To find the thickness of a film with (100) faces that gives TiSi (Pnma) a mean nearest-neighbour distance of 2.4425 Å (within 0.0005 Å), I ran a series of MACE-MPA-0 calculations in MACE. Only the following settings can be run: 6.5, 9.8, 13.1 and 16.3 Å.

Starting at 6.5 Å, the calculation gives 2.4342 Å.

At an end of the range, the first value was too low. There is nothing further out to try, so the search steps inward to 13.1 Å, where the value is 2.4428 Å. That counts as a match for the target, and the search is finished after two runs.